We want to find the strain along [100] under uniaxial stress at which Ge2TeS (Cm) has a uniaxial stress of -0.8 GPa, give or take 0.1 GPa. The runs use PBE in GPAW 26.7.0. For this question the available settings are -2.4, -1.2, +1.2 and +2.4 %. Intermediate values cannot be run.

We start at -1.2 % and obtain -0.3 GPa. The result so far is too high, and more stretching needs more tensile stress. On that basis the search continues with -2.4 %, which returns -0.8 GPa. Since this is within the tolerance, we stop here.